**Screening crystals of space group Fd-3m that contain oxygen for a target lattice parameter a**

Objective: one of 14 crystals of space group Fd-3m that contain oxygen with a lattice parameter a of 10.81 Å, to within 0.09 Å. Method: PBE in Quantum ESPRESSO 7.5, one candidate per run. The candidates and their known mean atomic mass:

```
candidate  mean atomic mass (u)
Ru3O4                     52.46
Sn2Bi2O7                  69.76
Fe3O4                     33.08
Y2Ge2O7                   39.55
Cd2Sb2O7                  52.76
Y2Hf2O7                   58.80
In2Si2O7                  36.16
FeNiO2                    36.63
SiO2                      20.03
MgNiO2                    28.75
Cd2Bi2O7                  68.62
Y2Ti2O7                   35.05
Zr2CO                     52.61
Ga2Ge2O7                  36.06
```

The selection is guided by earlier results for crystals of space group Fd-3m that contain oxygen: in these, mean atomic mass and lattice parameter a mostly increase together. The first calculation, for Y2Ti2O7, yields 10.16 Å. The last value lies below the target. Moving to a higher mean atomic mass, Y2Ge2O7 (39.55 u) is calculated, and 10.01 Å is obtained. The result for Y2Ge2O7 moved away from the target, contrary to the rule of thumb, indicating that mean atomic mass is not the only factor. Since the result is too low, Ru3O4 is chosen next for its higher mean atomic mass of 52.46 u. The result is 8.66 Å. The value for Ru3O4 does not follow the expected dependence on mean atomic mass. The search proceeds with the remaining candidates. To bring the value up, we need a higher mean atomic mass. Sn2Bi2O7 has 69.76 u and gives 10.76 Å. This crystal meets the criterion. The search ends after four runs.